Using PBEsol in VASP 6.6.1, we searched for the thickness of a film with (110) faces at which AlAs (zinc blende) has a mean nearest-neighbour distance of 2.399 Å, within 0.002 Å. Only 4, 8, 12 and 16.1 Å are available as settings for the runs.

A first calculation at 8 Å yields 2.438 Å. The value is too high, and one run does not show which way to go. A run at 16.1 Å gives 2.447 Å. The value moved away from the target. The next run, at 4 Å on the other side, gives 2.398 Å. The search stops here, since the result matches 2.399 Å within the tolerance.